Which of the films that contain gallium has the surface energy we want

Here there are 12 films that contain gallium, and the goal is the one whose surface energy comes to 0.13 J/m², within 0.02 J/m². Each candidate is calculated separately with SevenNet-l3i5, using SevenNet. From earlier calculations we already know the mean nearest-neighbour distance of each candidate, which is listed here:

```
candidate          crystal structure    film  mean nearest-neighbour distance (Å)
AlGa2P3(100)                   I-4m2   5.8 Å                                2.354
GaInP2(110)                    I-42d   4.0 Å                                2.371
Al2Ga2PN3(110)                  Fmm2   7.2 Å                                1.899
AlGa2As2P(11-20)                P3m1   6.0 Å                                2.407
AlGaAg2As2I2(100)                 C2  15.3 Å                                2.526
AlGaBi2(11-20)                  P3m1  11.2 Å                                2.740
Ga2InAsP2(010)                    Cm   8.0 Å                                2.406
Ga2Te5(100)                     I4/m   3.9 Å                                2.702
Al2Ga3As5(100)                 I-4m2   4.0 Å                                2.423
GaCo2As(001)                    P2_1   4.7 Å                                2.318
Ga6As5P(010)                      Cm   6.1 Å                                2.417
GaNi2Bi(010)                  Pmc2_1  12.0 Å                                2.452
```

For films that contain gallium, earlier results show that the mean nearest-neighbour distance and the surface energy mostly move in opposite directions, with a larger mean nearest-neighbour distance going along with a lower surface energy, and that guides the search.

Our first pick is Al2Ga3As5(100). It comes out at 0.49 J/m².

We're above the target, so we pick Ga2Te5(100), whose mean nearest-neighbour distance of 2.702 Å is larger. That gives 0.13 J/m².

So the search stops here, since this crystal is the one we were after, found after two runs.